Target band gap in crystals of space group P6_3/mmc that contain oxygen

We calculate the band gap of 12 crystals of space group P6_3/mmc that contain oxygen one after the other with HSE06@PBE in GPAW, until a value lies within 0.100 eV of 4.841 eV. The structures had been relaxed with PBE before these calculations.

The mean atomic mass of each candidate is known in advance:

```json
[
  {"candidate": "Na2CO3", "mean atomic mass (u)": 18},
  {"candidate": "LaAlO3", "mean atomic mass (u)": 43},
  {"candidate": "Zn4AlInO7", "mean atomic mass (u)": 40},
  {"candidate": "AlGaO3", "mean atomic mass (u)": 29},
  {"candidate": "SiO2", "mean atomic mass (u)": 20},
  {"candidate": "GaInCd2O5", "mean atomic mass (u)": 54},
  {"candidate": "Zn4GaInO7", "mean atomic mass (u)": 43},
  {"candidate": "Ba3BAsO3", "mean atomic mass (u)": 68},
  {"candidate": "NaBiO2", "mean atomic mass (u)": 66},
  {"candidate": "Ca3BAsO3", "mean atomic mass (u)": 32},
  {"candidate": "Sr3BAsO3", "mean atomic mass (u)": 50},
  {"candidate": "MgO", "mean atomic mass (u)": 20}
]
```

Earlier results show a trend for crystals of space group P6_3/mmc that contain oxygen. Those whose mean atomic mass is higher mostly have a smaller band gap, and this guides the selection. Candidate 1, SiO2, yields 7.134 eV. To bring the value down, LaAlO3 is chosen for its higher mean atomic mass of 43 u. It yields 4.900 eV. With this result the crystal in question is found, after two runs.